Using RPBE in SIESTA, runs at several settings of the pressure are made until the volume per atom of SiC (P6_3mc) lies within 0.010 Å³ of 10.408 Å³. Calculations are available only at 0, 2, 4 and 6 GPa.

A first calculation at 0 GPa gives 10.702 Å³. So far the value is too high. The next setting, 2 GPa, is chosen on the side indicated by the fact that pressure lowers the volume per atom, and it gives 10.602 Å³.

The last two runs, joined by a straight line, point to about 5.9 GPa. At 6 GPa, the nearest available setting, the result is 10.410 Å³. The target value 10.408 Å³ is reached within the tolerance, which ends the search.